Runs in UPET with PET-OMat-S are used to find the strain along [001] under uniaxial stress at which the uniaxial stress of TiO2 (Pnma) comes to -0.9 GPa, to within 0.2 GPa. No setting other than -2.4, -1.2, +1.2 and +2.4 % can be run.

The first run, at +1.2 %, gives 0.7 GPa. -1.2 % is tried next because the value so far is too high and more stretching needs more tensile stress. The result is -0.9 GPa. This lies close enough to the target of -0.9 GPa, and the search stops after two runs.